### Determination of the biaxial strain in the (0001) plane that sets the minimum optical phonon frequency of TiSiC2 (P3m1)

Target: a minimum optical phonon frequency of 52 cm⁻¹ for TiSiC2 (P3m1), within 1 cm⁻¹. Parameter: biaxial strain in the (0001) plane. Method: LDA in the unnamed plane-wave code. Calculations are available only at the following settings: -1, 0, +1 and +2 %.

At +1 %, the calculated value is 69 cm⁻¹.

The result exceeds the target. A second run at +2 %, needed to establish the direction, yields 75 cm⁻¹.

The linear estimate is -1.8 %. The next run is therefore at -1 %, and it gives 52 cm⁻¹.

The deviation from the target is within the tolerance, which ends the search.

All runs are summarised below in the order of execution.

| strain (%) | min. optical phonon at Γ (cm⁻¹) |
|---|---|
| 1 | 69 |
| 2 | 75 |
| -1 | 52 |